This entry records the search for a crystal, among 11 crystals that contain ruthenium, with a net spin moment per atom of 1.076 μB, within 0.050 μB. The net spin moment per atom is calculated with LAK in VASP, one candidate at a time. The structural parameters on which these values rest were obtained in an earlier relaxation with PBE. Previous calculations give the following values of the density of states near the Fermi level for the candidates.

\begin{tabular}{lr}
\hline
candidate & DOS within 0.2 eV of the Fermi level (states/eV per atom) \\
\hline
Fe2Ni3Pd2Ru (Pmm2) & 0.481 \\
HfRuPb2O6 (C2/m) & 0.267 \\
Sr2HfRuO6 (C2/m) & 0.282 \\
FeNi4Ru3 (R-3m) & 0.857 \\
Co2PdRuGe2 (P-6m2) & 1.009 \\
CoRu2 (CdI2 type) & 0.930 \\
FeRu (R-3m) & 1.079 \\
NaLaRu2O6 (I-42m) & 0.271 \\
Sr2TiRuO6 (I4/m) & 0.227 \\
Al2RuBiO6 (R3) & 0.403 \\
BaSrRu2O6 (Imm2) & 0.284 \\
\hline
\end{tabular}

Among crystals that contain ruthenium, earlier results indicate that a higher density of states near the Fermi level mostly goes with a larger net spin moment per atom. The choice of candidates follows this trend. The first candidate is Sr2TiRuO6, whose net spin moment per atom comes out as 0.200 μB. With the value too low, CoRu2 is chosen next for its higher density of states near the Fermi level of 0.930 states/eV per atom. The calculation returns 1.061 μB. This is close enough to the target of 1.076 μB, and the search concludes with this crystal after two runs.